We want to find the biaxial strain in the (110) plane at which the strain normal to the plane of ReTe2 (Pa-3) reaches 1.650 %, within 0.200 %. To answer this, we run CHGNet 0.3.0 calculations in the chgnet package. For this question, results are available only for -1.6, -0.8, +0.8 and +1.6 %.

A first run at +1.6 % gives a value of -1.834 %. We know that a crystal that is stretched in a plane usually gets thinner across it. With the current value too low, this points to -0.8 % as the next setting, and the run there gives 0.876 %.

A linear estimate from the last two runs points to about -1.49 %. The nearest setting we can use is -1.6 %, and it gives 1.651 %. The value at -1.6 %, 1.651 %, lies within the tolerance, and we stop here after three runs.